**The bulk modulus of crystals that contain sulfur: a search for a given value**

The question was which of 11 crystals that contain sulfur had a bulk modulus of 16.66 GPa, within 0.80 GPa. The bulk modulus was calculated for one candidate at a time with rVV10 in the unnamed plane-wave code. The table below lists the formation energy of the candidates, as obtained in earlier calculations.

| candidate | formation energy (eV/atom) |
|---|---|
| GeSnS2 (Pmc2_1) | -0.522 |
| Ga2CuS4 (P-3m1) | -0.604 |
| MoS2 (P6_3/mmc) | -0.969 |
| NbSn3S8 (P-3m1) | -0.610 |
| Al2Si2TeS (P2/m) | -0.466 |
| GaTlSeS (P-6m2) | -0.353 |
| HgS (P3_221) | -0.214 |
| Au2C2SN2O (Pm) | 0.050 |
| ZnHg2S3 (P1) | -0.366 |
| GeSnS2 (Pmn2_1) | -0.519 |
| ZrSnSeS3 (P3m1) | -1.001 |

For crystals that contain sulfur, a higher formation energy had mostly coincided with a lower bulk modulus in earlier results, so candidates were selected with this in mind. The search began with ZrSnSeS3, which gave 36.32 GPa. Since the result was too high, the next candidate was chosen with a higher formation energy. This was Al2Si2TeS (-0.466 eV/atom), which gave 37.65 GPa. With Al2Si2TeS, the value moved further from the target, against expectation. This indicated that other factors besides the formation energy played a part, and the search continued. To bring the value down, the search moved to a higher formation energy: Au2C2SN2O, with 0.050 eV/atom, gave 17.00 GPa. This crystal therefore matched the target of 16.66 GPa, and the search was complete after three runs.